The band gap as a criterion for choosing among crystals that contain lead

We seek, among 15 crystals that contain lead, a crystal whose band gap is 2.124 eV, to within 0.090 eV. Candidates are calculated one after another with r2SCAN in the unnamed code. Previous calculations supply the formation energy for all candidates. They are listed below.

| candidate | formation energy (eV/atom) |
|---|---|
| BaNb2Al2Pb3O12 (I4mm) | -2.559 |
| LiGePb (P6_3/mmc) | -0.023 |
| VPb2O4 (I4/mmm) | -1.778 |
| Fe2PtPb (F-43m) | 0.189 |
| Pb4Se3S (Pmmm) | -0.679 |
| MgPb3O4 (P4/mmm) | -1.392 |
| Cs2RbPb3I9 (P-3m1) | -1.291 |
| Pb2TeS (Pmmm) | -0.559 |
| HgPb2Cl6 (I4/mmm) | -1.006 |
| Cd2PbTe2Se (Cm) | -0.514 |
| Pb3SeS2 (P-3m1) | -0.686 |
| PbSe (CsCl type) | -0.420 |
| Mg2Pb2TeSe3 (P3m1) | -0.857 |
| ZrSnPb2O6 (Pmm2) | -2.138 |
| BaSrZrPbO6 (Pmmm) | -2.724 |

Among crystals that contain lead, a higher formation energy has in earlier results mostly gone together with a smaller band gap. The search draws on this tendency.

1. A first calculation for PbSe gives a band gap of 0.000 eV.
2. Too low a result points to a crystal with a lower formation energy. The choice is BaSrZrPbO6, with -2.724 eV/atom. It yields 2.160 eV.

This value is close enough to the target of 2.124 eV. The search among the crystals ends here.